Among 14 crystals of two elements, which one has a minimum direct gap of 2.04 eV, within 0.20 eV? We calculate the minimum direct gap one candidate at a time with HSE06 in VASP.

To start with, this is the formation energy of each candidate from earlier calculations:

| candidate | structure | formation energy (eV/atom) |
|---|---|---|
| Ag3P | ReO3 type | 0.109 |
| MgS | zinc blende | -1.546 |
| ZrO2 | I4_1/amd | -3.639 |
| InN | zinc blende | 0.041 |
| ZnTe | P6_422 | -0.450 |
| MgS | NiAs type | -1.541 |
| SrS3 | Aea2 | -1.115 |
| WO3 | P4/nmm | -2.121 |
| Ga2O3 | Pbcn | -1.899 |
| Cu3P | ReO3 type | 0.073 |
| InSb | wurtzite | -0.220 |
| HgS | wurtzite | -0.212 |
| TlCl | rock salt | -1.059 |
| PbTe | NiAs type | -0.432 |

So, going by earlier results for crystals of two elements, a higher formation energy mostly means a smaller minimum direct gap, and that is how the candidate is chosen.

The first calculation is for PbTe, and the result is 0.50 eV. Since that is too low, SrS3, with a lower formation energy of -1.115 eV/atom, is next. Result: 2.18 eV. With that result, close to 2.04 eV, this crystal is the one the search was looking for.